Among 12 crystals of space group P-3m1, a crystal with a density of states near the Fermi level of 0.251 states/eV per atom, within 0.020 states/eV per atom, is sought. Candidates are calculated one after the other with PW91 in GPAW 26.7.0. Relaxation of the crystal structures was carried out earlier with PBE.

Each candidate is listed below with its mean atomic mass, which was known beforehand.

| candidate | mean atomic mass (u) |
|---|---|
| ZrHfIn2Si2 | 92.59 |
| Co2NiSi6 | 38.34 |
| Au2SnPbO4 | 97.98 |
| HfMnIn2Si2 | 86.54 |
| HfTaIn2Si2 | 107.54 |
| HfTiIn2Si2 | 85.36 |
| TiMoN2 | 42.96 |
| LiAgSn2 | 88.06 |
| HfMoN2 | 75.61 |
| HfNbIn2Si2 | 92.87 |
| Au2PtSnO4 | 96.47 |
| Co2PdSi6 | 43.64 |

The selection is guided by a trend seen in earlier results for crystals of space group P-3m1: where the mean atomic mass is higher, the density of states near the Fermi level is mostly higher as well.

A first calculation was made for Au2PtSnO4, giving 0.328 states/eV per atom.

That is too high, so the next candidate should have a lower mean atomic mass: HfMnIn2Si2, with a mean atomic mass of 86.54 u. It gives 0.654 states/eV per atom.

Contrary to the rule of thumb, HfMnIn2Si2 gave a value further from the target, which shows that the mean atomic mass does not decide the matter alone. The search was then continued. Since the result was too high, Co2NiSi6 was chosen next for its lower mean atomic mass of 38.34 u. A value of 0.231 states/eV per atom was obtained.

Since this crystal meets the target, it is taken as the result of the search, which required three runs.